The aim here is to find the pressure at which KCuH2O2 (C2) attains a density of 3.748 g/cm³, to within 0.050 g/cm³. The answer comes from calculations with PBEsol, run in the unnamed plane-wave code. Within this study, a crystal can be computed at 0, 2.5, 5 and 10 GPa only.

At 0 GPa, the starting point, the calculation returns 2.712 g/cm³. It is well established that pressure raises the density. As the current result was too low, the setting 5 GPa was the sensible next choice, and it returned 3.360 g/cm³. A straight line through the last two runs reaches the target at about 8.0 GPa. The nearest available setting is 10 GPa, which gives 3.735 g/cm³. The value is acceptably close to 3.748 g/cm³, and no further runs are required.

All runs mentioned in the preceding account appear in the table below, listed in the order in which they were performed.

| pressure (GPa) | density (g/cm³) |
|---|---|
| 0 | 2.712 |
| 5 | 3.360 |
| 10 | 3.735 |